I tried to identify which of 15 crystals that contain silicon has a maximum zone-centre phonon frequency without LO shift matching 265 cm⁻¹ within 7 cm⁻¹. For this I ran PET-OMAD-S calculations in UPET, one candidate at a time.

I started from earlier calculations of the volume per atom, which I collected for all candidates in this table:

```
candidate	volume per atom (Å³)
ZrTi2TaSi4 (Cmmm)	15.39
HfSiGe2 (P-4m2)	23.98
TaNbSi (Fmmm)	15.92
MoSi2 (I4/mmm)	13.28
Ti3WSi4 (Pmm2)	14.46
VWSi4 (Cmmm)	12.98
W2SiC (P4/mmm)	12.91
Co3NiSi4 (R3)	10.65
CsRbSiI5Br (Imm2)	38.17
HfNbSi2 (Pmc2_1)	15.88
ZrTi7Si8 (Amm2)	14.75
CdSiP2 (I-42d)	20.92
ZrTiPd2Si4 (Pm)	15.38
HfTi3Si8 (Amm2)	14.43
SiSn3Pb6 (R3m)	36.86
```

Earlier results for crystals that contain silicon show that those with a larger volume per atom mostly have a lower maximum zone-centre phonon frequency without LO shift. I used this to guide my choice.

I began the search with MoSi2 and obtained 411 cm⁻¹. The value was too high. I therefore picked SiSn3Pb6, with a larger volume per atom of 36.86 Å³, and got 263 cm⁻¹. That meets the target of 265 cm⁻¹ within the tolerance, so this is the crystal I wanted, found after two runs.